This section seeks the strain along [110] under uniaxial stress at which Zn2CuAg (P4/mmm) attains a volume per atom of 14.70 Å³, to within 0.01 Å³, using PBE as implemented in VASP. Calculations are available only at 0, +1.5, +3 and +4.5 %, so the answer can be given only in terms of these settings.

At 0 %, the initial run produces 14.61 Å³. It is established that stretching a crystal usually gives it more volume. As the value found up to this point is too low, the search continued at +1.5 %, where the calculation gave 14.66 Å³. From a straight line through the last two results, the target should be reached at about +2.7 %, and the run at the nearest available setting, +3 %, yields 14.70 Å³. The result is thus within the tolerance, which concludes the search after three runs.

The runs described above are collected in the table below, in the order in which they were carried out.

```json
[
  {"strain (%)": 0, "volume per atom (Å³)": 14.61},
  {"strain (%)": 1.5, "volume per atom (Å³)": 14.66},
  {"strain (%)": 3, "volume per atom (Å³)": 14.70}
]
```